The aim is to find the strain along [001] under uniaxial stress that brings the mean nearest-neighbour distance of Ga3As2P (Cm) to 2.425 Å, to within 0.001 Å. Calculations use SevenNet-l3i5 in SevenNet 0.13.0. Runs can only be done at -2.4, -1.2, 0, +1.2 and +2.4 %.

A first run at -1.2 % returns 2.418 Å. Next comes +1.2 %, chosen because stretching a crystal usually moves its atoms apart and the value so far is too low. This run gives 2.425 Å. Since this falls within the tolerance, no further run is needed.